**NaBr (rock salt): setting the band gap by pressure**

Goal of this search: a band gap of 4.5 eV for NaBr (rock salt), with a tolerance of 0.1 eV. The setting varied is pressure. Calculations use PBE in Quantum ESPRESSO 7.5. We may pick from 0, 2, 4, 6 and 8 GPa. No other setting can be run.

Run one is at 8 GPa. It yields 4.9 eV. At the end of the range, the first run gave a value that is too high. That leaves settings on one side only. Next is 6 GPa, which gives 4.7 eV. Draw a straight line through the last two results. It hits the target at about 4.0 GPa. We run the nearest setting, 4 GPa, and get 4.5 eV. The result matches 4.5 eV within the tolerance. We stop here.